**Finding the strain along [001] under uniaxial stress that gives Al2SiO5 (Pnma) a wanted volume per atom**

Question: what strain along [001] under uniaxial stress gives Al2SiO5 (Pnma) a volume per atom of 10.52 Å³, within 0.01 Å³? Runs at several settings with PBEsol in VASP 6.6.1 answer it. The calculations are limited to -1, 0, +1 and +2 %, and no other settings are possible.

Run 1 is at -1 %. It gives 10.41 Å³. The value so far is too low. Since stretching a crystal usually gives it more volume, the next setting should lie on the side that corrects this, so the next run uses 0 %. It gives 10.46 Å³. The linear estimate from the last two runs is about +1.2 %. The nearest setting that can be used is +1 %. It gives 10.51 Å³. The result falls within the tolerance. No further runs are needed.